This report covers a search among 12 crystals of space group P3m1 for a Debye temperature of 422 K within 20 K. Each candidate is calculated separately with PET-OMat-S in UPET.

Candidates and their known mean atomic masses:

| candidate | mean atomic mass (u) |
|---|---|
| Al6Sb3As2P | 59.00 |
| Zr2HfCN2 | 66.83 |
| Si12Sn3C | 44.07 |
| ZnCdHgSe3 | 102.55 |
| Ge2PbC3 | 64.75 |
| Cs3SbAsBr9 | 93.90 |
| ZrAl2W3C2 | 90.09 |
| GaIn2Sb3 | 110.77 |
| Ge11Pb5 | 114.68 |
| MgCd3SeS3 | 67.09 |
| VW2CN2 | 76.44 |
| Mn2Fe3Co | 56.06 |

Guiding rule, from earlier results for crystals of space group P3m1: the mean atomic mass and the Debye temperature mostly move in opposite directions, so a higher mean atomic mass points to a lower Debye temperature.

Run 1: Cs3SbAsBr9, 105 K. The value falls short of the target. Next is Mn2Fe3Co, which has a lower mean atomic mass (56.06 u). Result: 543 K. Linear estimate from the last two points: mean atomic mass about 66.51 u. The closest remaining candidate is Zr2HfCN2, at 66.83 u, which yields 574 K. Contrary to the guiding rule, Zr2HfCN2 is further from the target. Other factors besides mean atomic mass are involved, and the search goes on. Since the result is above target, ZrAl2W3C2 is chosen for its higher mean atomic mass of 90.09 u. It gives 410 K. The value agrees with 422 K within tolerance, which identifies this crystal as the one being searched for.